Question: at which share of O replaced by S does the Young's modulus of ZnO (zinc blende) come to 100.9 GPa, within 1.0 GPa? I answer it with PBE calculations in VASP. Runs are possible at 0, 25, 50, 75 and 100 % only.

I begin with 50 % and get 94.4 GPa. Too low, direction unknown. I try 75 % and get 89.5 GPa. Drawing a straight line through the last two results, I expect the target at about 17 %. At 25 %, the nearest setting, the result is 101.5 GPa. This is close enough to 100.9 GPa. The search ends after three runs.